Finding a crystal with a given maximum zone-centre phonon frequency without LO shift among crystals of four elements

Here it is shown how one of 14 crystals of four elements can be found with a maximum zone-centre phonon frequency without LO shift within 20.00 cm⁻¹ of 283.40 cm⁻¹. Each calculation is made with r2SCAN+rVV10 in the unnamed code and covers a single candidate. The table below gives the bulk modulus for each candidate, as obtained in earlier calculations.

| candidate | structure | bulk modulus (GPa) |
|---|---|---|
| Y2ScAlO6 | P-6m2 | 177.12 |
| Ga3InTeSe3 | P3m1 | 29.19 |
| Sr2HfGeO6 | Fm-3m | 192.64 |
| MgZnSn2O6 | R3 | 169.37 |
| HfAl2PbO6 | P4/mmm | 220.35 |
| SrHfAl2O6 | P4/mmm | 220.22 |
| TiSnSeS3 | P3m1 | 37.23 |
| MgZnGe2O6 | R3 | 195.21 |
| Li2ZrWO6 | P4/m | 151.00 |
| Al4TeSe2S | P3m1 | 30.15 |
| Ba2ZrGeO6 | Amm2 | 129.87 |
| Ba2TaAlO6 | Fm-3m | 183.36 |
| TiSnPb2O6 | P4mm | 135.72 |
| Pb3BPO3 | P6_3/mmc | 57.11 |

Earlier results for crystals of four elements show that those with a higher bulk modulus mostly have a higher maximum zone-centre phonon frequency without LO shift. This is used to guide the choice of the next candidate.

The first candidate is Ba2ZrGeO6, for which a maximum zone-centre phonon frequency without LO shift of 734.27 cm⁻¹ is obtained. The result lies above the target. For this reason Ga3InTeSe3 is taken next, as its bulk modulus is lower (29.19 GPa). A value of 297.15 cm⁻¹ is obtained. This crystal is therefore the one that was looked for, and the search is complete.